This entry tracks a search over share of Se replaced by S for NbPtTe2Se2 (single layer). The target is a lattice parameter a of 3.565 Å within 0.004 Å, and each run uses LDA in SIESTA. We can run at 0, 50, 75 and 100 %, with nothing in between.

At 0 %, the first calculation returns 3.618 Å. With the starting run at the edge of the range and its value too high, all remaining candidates lie on one side. Result for 75 %: 3.550 Å. Drawing a straight line through the two latest results puts the target at about 58 %, so 50 % is used as the nearest available setting. Result: 3.564 Å. That is within tolerance, so the search stops here.

For reference, here are the runs above in the sequence they were carried out.

| share replaced (%) | a (Å) |
|---|---|
| 0 | 3.618 |
| 75 | 3.550 |
| 50 | 3.564 |